For VCoSi (half-Heusler), the biaxial strain in the (001) plane is varied until the calculated density equals 5.81 g/cm³ within 0.01 g/cm³. All runs use r2SCAN in the unnamed plane-wave code. Calculations are available only at the settings 0, +1, +2 and +3 %.

The initial run is made at +2 % and gives 5.73 g/cm³. The value so far is too low. Since stretching a crystal usually lowers its density, the next run used 0 %, which gave 5.88 g/cm³. A straight line fitted to the previous two runs crosses the target at about +0.9 %. The next calculation uses the closest available setting, +1 %, and yields 5.81 g/cm³. This is close enough to the target of 5.81 g/cm³, and the search stops.